Using VASP with PBE, we search for the biaxial strain in the (001) plane at which AlAs (zinc blende) reaches an in-plane stress of 0.5 GPa, within 0.1 GPa. Calculations are available only at the following settings: -1, -0.5, +0.5 and +1 %.

The search begins at +1 %, where the result is 1.0 GPa. The value so far is too high. Since more stretching needs more tensile stress, the next setting should lie on the side this indicates, so we try -0.5 %. It gives -0.5 GPa. If we draw a straight line through the last two results, it meets the target near +0.50 %. We run at +0.5 %, the closest setting available, and obtain 0.5 GPa. This is within the tolerance of the target, so the search ends here.